The target is an electron affinity of 4.358 eV for Al4GaAs5 (I-4), to within 0.010 eV. Runs with PBEsol in GPAW at different values of the thickness of a film with (100) faces are used to locate it. The available settings for this search are 4.5, 9, 13.5 and 18 Å, so the answer has to be taken from these alone.

A first calculation at 9 Å gives a value of 4.394 eV. This is too high, and a single run does not show which way to go. A second run at 13.5 Å gives 4.393 eV. The direction was right and the step too short. A run further on, at 18 Å, gives 4.353 eV. This is within the tolerance of the target, so the search ends here.